One of 11 crystals of space group C222_1 is wanted with a minimum direct gap of 0.897 eV, within 0.100 eV. Candidates are calculated one at a time with PBEsol, using GPAW.

Previous calculations supply the starting point here, namely the formation energy of each candidate:

```
candidate	formation energy (eV/atom)
K4ZnBi2	-0.347
Na2ZnPbO4	-1.295
Si3GeC2	0.167
K4ZnSb2	-0.402
SiCO4	-1.856
TaAl3O7	-2.614
K4ZnAs2	-0.408
AlGaInAs3	-0.300
Na2ZnSnO4	-1.586
K4ZnP2	-0.366
Sc3TaO7	-3.336
```

Earlier results for crystals of space group C222_1 offer a useful guide: among them, a higher formation energy mostly goes with a smaller minimum direct gap. That pattern shapes the choice of which candidate to try.

To start with, Si3GeC2 is calculated and gives 0.231 eV.

The value lies below the target. A lower formation energy is needed, and K4ZnBi2, with −0.347 eV/atom, gives 0.501 eV.

Joining the last two results with a straight line points to a formation energy of about −1.101 eV/atom. Among those still untried, Na2ZnPbO4 (−1.295 eV/atom) is nearest, and its result is 0.871 eV.

This time the result is 0.871 eV, so Na2ZnPbO4 meets the target after three runs.